# Biaxial strain in the (110) plane and the strain normal to the plane of Cu2ZnSnSe4 (I-42m): locating a target value

Exercise: at which biaxial strain in the (110) plane does the strain normal to the plane of Cu2ZnSnSe4 (I-42m) reach −1.46 %, within 0.20 %? We answer this with calculations using r2SCAN+D3(BJ) in the unnamed code. A calculation is possible at -2, -1, +1 and +2 %, but at no other setting.

The first setting is −1 %. The value there is 0.86 %. We have a value that is too high. It is known that a crystal that is stretched in a plane usually gets thinner across it. This points to +2 % as the next setting. That run gives −1.55 %. The result lies within the tolerance. We are done after two runs.